### Dependence of the minimum direct gap of Mg2PBr (R3m) on thickness of a film with (11-20) faces

For Mg2PBr (R3m), the thickness of a film with (11-20) faces that gives a minimum direct gap of 1.61 eV within 0.06 eV is determined with HSE06@PBE, using GPAW 26.7.0. The geometries used here were obtained from an earlier relaxation with PBE. No settings other than 4.2, 8.5, 12.7 and 16.9 Å can be used for runs.

The first run, at 4.2 Å, gives 2.86 eV. The first run was made at one end of the available settings, and its value was too high. Only settings on one side remain, so 8.5 Å was run next. It gave 2.00 eV. The last step went the right way but not far enough, so 12.7 Å, further on, is run next. It gives 1.75 eV. As the last step fell short, the search continues in the same direction at 16.9 Å, where 1.59 eV is found. The tolerance is met, and the search is concluded after four runs.